Strain along [010] under uniaxial stress as a route to a target volume per atom in CsBa (C2/m)

The question here is the strain along [010] under uniaxial stress at which CsBa (C2/m) attains a volume per atom of 76.43 Å³, within 0.03 Å³, and it is answered by calculations with PBEsol in GPAW. Runs could be performed at -1, -0.5, 0, +0.5 and +1 % and at no other settings.

Starting at 0 %, the value obtained is 76.61 Å³. The value so far was too high. Since stretching a crystal usually gives it more volume, the next run moved to -0.5 %, which gave 76.43 Å³. Since this is within the tolerance of the target value, the search was complete after two runs.